At which pressure does SrZrSe3 (P6_3/mmc) reach a volume per atom of 27.46 Å³, within 0.06 Å³? We answer this with PET-OMat-S calculations in UPET. Runs can only be done at 0, 0.5, 1, 1.5 and 2 GPa.

A first run at 1.5 GPa returns 26.80 Å³. So far the result is too low. Given that pressure lowers the volume per atom, 1 GPa is the natural next step, and it gives 27.10 Å³. Drawing a straight line through the last two points puts the target near 0.40 GPa. We run the closest available setting, 0.5 GPa, and get 27.43 Å³. The target of 27.46 Å³ is thus met within the tolerance after three runs.